Calculations with r2SCAN, performed in VASP, are used to find the pressure that brings the density of Li2O (antifluorite) to 2.143 g/cm³ within 0.006 g/cm³. Only the settings 0, 1.5, 3, 4.5 and 6 GPa could be sampled in the runs.

The search is started at 0 GPa, which yields 2.076 g/cm³. It is known that pressure raises the density. With the value so far too low, 1.5 GPa was therefore calculated next, giving 2.110 g/cm³. A linear estimate from the last two runs places the target at about 3.0 GPa. The calculation is therefore performed at 3 GPa, the closest available setting, and yields 2.140 g/cm³. The result therefore agrees with the target of 2.143 g/cm³ within the tolerance, so no further runs were made. In total, three runs were required.